# Tuning the volume per atom of SiC (zinc blende) by biaxial strain in the (111) plane

At which biaxial strain in the (111) plane does the volume per atom of SiC (zinc blende) come to 10.181 Å³, within 0.010 Å³? We answer this with calculations using PBE+D3(BJ) in VASP. The settings available for the runs were -1.5, -1, -0.5 and 0 %, and no others.

We start at 0 %, which gives 10.275 Å³. The value so far is too high. Since stretching a crystal usually gives it more volume, the next setting should lie on the side that corrects this, so we try -1 %, which gives 10.091 Å³. Drawing a straight line through the last two results, we expect the target at about -0.51 %. The nearest setting we can use is -0.5 %. It gives 10.183 Å³. That is close enough to the target of 10.181 Å³, and the search stops after three runs.